Runs with PBEsol in GPAW are used to determine the pressure at which CdHgPBr (Pmm2) has a mean nearest-neighbour distance of 2.4656 Å, within 0.0010 Å. Runs can be carried out at 0, 2, 4, 6 and 8 GPa, and nowhere in between.

A first run at 0 GPa yields 2.5328 Å.

At this stage the result is too high. It is known that pressure usually brings the atoms closer together, so the search moved to 4 GPa, which gave 2.4858 Å.

The last two runs, joined by a straight line, reach the target at approximately 5.7 GPa. The next run is therefore at 6 GPa, which gives 2.4695 Å.

Continuing in the same direction, the next run at 8 GPa gives 2.4660 Å.

That is close enough to the target of 2.4656 Å, and the search stops after four runs.